The task is to find the biaxial strain in the (11-20) plane at which AlGaO3 (R3m) has a band gap of 3.018 eV. A result within 0.009 eV counts. We use PBEsol in Quantum ESPRESSO 7.5. We can only run the calculation at a fixed set of settings. These are -1.6, -0.8, 0, +0.8 and +1.6 %.

The first run is at 0 %. It gives 2.981 eV.

That is too low. One run does not tell us which way to go. So we make a second run, at −1.6 %. It gives 3.061 eV.

A linear estimate from the last two runs puts the target near −0.74 %. We take the closest setting we have, −0.8 %. The result is 3.023 eV.

This is close enough to the target of 3.018 eV. We stop here.